## Finding the biaxial strain in the (001) plane that gives ZrHf3Se2S6 (Pm) a target band gap

At which biaxial strain in the (001) plane does the band gap of ZrHf3Se2S6 (Pm) reach 1.390 eV, within 0.009 eV? We answer this with HSE06 calculations in VASP. Before these calculations, the structures had been relaxed with PBE+D3(BJ), which is not the method used for the values here. Only 0, +1.5, +3 and +4.5 % can be chosen as settings for a run.

We start at 0 % and obtain 1.309 eV. The first run used a setting at one end of the range, and its value came out too low. That leaves only settings on one side, so the next run uses +3 %, which gives 1.450 eV.

Fitting a straight line through the last two results gives about +1.7 %. The next run is at +1.5 %, as close as we can get, and it gives 1.387 eV. This meets the target: at +1.5 % the result is 1.387 eV, within range of 1.390 eV, after three runs.